We look for the biaxial strain in the (100) plane at which CdSn2Pb3S6 (Cmmm) has a density of 6.443 g/cm³ (to within 0.020 g/cm³), using r2SCAN in VASP 6.6.1. Runs can be performed at -1.5, -0.75, 0, +0.75 and +1.5 %, but not at any intermediate setting.

A first run at +0.75 % gives 6.350 g/cm³. So far the value is too low. We know that stretching a crystal usually lowers its density, so the search continues with 0 % and obtains 6.432 g/cm³. This matches the target of 6.443 g/cm³ within the tolerance, so the search ends.